# Search over pressure for a wanted Fermi velocity of PtSe2 (CdI2 type)

The question was at which pressure the Fermi velocity of PtSe2 (CdI2 type) reaches 4.869 ×10⁵ m/s, within 0.020 ×10⁵ m/s. It was answered by calculations with r2SCAN in VASP 6.6.1. The calculations were done on structures that had previously been relaxed with PBE+D3(BJ). The settings at which runs are possible are limited to 0, 0.5, 1, 1.5 and 2 GPa.

A first run was made at 1 GPa and gave 4.719 ×10⁵ m/s.
Too low a value was obtained, and one run does not show which way to go. A second run at 0 GPa gave 4.551 ×10⁵ m/s.
By a linear estimate through the last two runs, about 1.89 GPa would be needed. At 2 GPa, the nearest setting available, 4.856 ×10⁵ m/s was obtained.
This agrees with the target of 4.869 ×10⁵ m/s within the tolerance. In total, three runs were made.